Here is the search for a basal-plane phonon-limited resistivity at 300 K of 76.40 μΩ cm, within 2.00 μΩ cm, among 9 crystals of space group P3m1 that contain nitrogen. Each candidate was calculated in turn with PBEsol in the unnamed plane-wave code.

I have listed the Fermi velocity for every candidate below, as known from earlier calculations.

```json
[
  {"candidate": "WMoN2", "mean Fermi velocity (×10⁵ m/s)": 3.71},
  {"candidate": "TaNbN", "mean Fermi velocity (×10⁵ m/s)": 6.37},
  {"candidate": "TiNbN", "mean Fermi velocity (×10⁵ m/s)": 2.86},
  {"candidate": "ZrNbN", "mean Fermi velocity (×10⁵ m/s)": 3.29},
  {"candidate": "NbWCN", "mean Fermi velocity (×10⁵ m/s)": 3.92},
  {"candidate": "NbMoN", "mean Fermi velocity (×10⁵ m/s)": 5.48},
  {"candidate": "NbVN2", "mean Fermi velocity (×10⁵ m/s)": 2.75},
  {"candidate": "HfMoCN", "mean Fermi velocity (×10⁵ m/s)": 3.59},
  {"candidate": "TaMoN", "mean Fermi velocity (×10⁵ m/s)": 5.63}
]
```

Earlier results for crystals of space group P3m1 that contain nitrogen show that those with a higher Fermi velocity mostly have a lower basal-plane phonon-limited resistivity at 300 K, so I used that to guide the choice.

Starting with NbMoN, I got a basal-plane phonon-limited resistivity at 300 K of 32.95 μΩ cm.

Since the result was too low, I moved to a crystal with a lower Fermi velocity, NbVN2 (2.75 ×10⁵ m/s), and got 75.95 μΩ cm.

The target is met by NbVN2, with 75.95 μΩ cm, and the search needed two runs.